At which pressure does the lattice parameter a of NiPt2IrSi4 (Pm) come to 5.378 Å, within 0.006 Å? This is determined here by calculations with PBE, carried out in VASP. Only the settings 0, 4, 8 and 16 GPa were available for the runs.

We start at 0 GPa, where the calculation yields 5.441 Å. At this point the result is too high. It is known that pressure usually shortens the lattice parameters. This points the search toward 8 GPa, where the value is 5.379 Å. This is within the tolerance of the target, so the search ends here.